## Screening crystals that contain zirconium for a target maximum zone-centre phonon frequency without LO shift

This section reports on a search among 13 crystals that contain zirconium for one with a maximum zone-centre phonon frequency without LO shift of 349.0 cm⁻¹, with a tolerance of 20.0 cm⁻¹. Each candidate is calculated in turn with PBEsol in the unnamed plane-wave code.

The table below gives the known mean atomic mass for every candidate.

```
candidate,mean atomic mass (u)
MgZr2N3Cl (P4/mmm),40.60
SrSc2ZrO6 (R32),36.48
Sr2ZrSnO6 (Amm2),48.12
ZrS2 (Fd-3m),51.78
ZrSe (NiAs type),85.10
BaZrS3 (P6_3/mmc),64.95
Mg2ZrHfO6 (P4/mmm),41.43
ZrHf2TiN4 (C2/m),69.01
ZrCdO3 (cubic perovskite),50.33
Zr2HfN3 (P-3m1),67.16
Zr3Mo2 (R-3m),93.11
Zr3MoN4 (P-6m2),53.21
ZrHfGeSnO8 (I-4),49.09
```

For crystals that contain zirconium, a higher mean atomic mass has mostly been accompanied by a lower maximum zone-centre phonon frequency without LO shift in earlier results. This relation is used to direct the search. The first candidate is Zr3MoN4, whose maximum zone-centre phonon frequency without LO shift comes out as 615.7 cm⁻¹. Since the value exceeds the target, the next candidate was chosen with a higher mean atomic mass. This is ZrHf2TiN4, at 69.01 u, and the result was 568.2 cm⁻¹. Because the result is too high, a candidate with a higher mean atomic mass followed, namely ZrSe with 85.10 u. The calculated value is 229.1 cm⁻¹. The search has concluded without a match. On the basis of the results so far and the rule that guided the search, the wanted crystal should have a mean atomic mass between 69.01 u and 85.10 u, but none of the untried candidates falls in that interval. The closest result was that of ZrSe, at 229.1 cm⁻¹.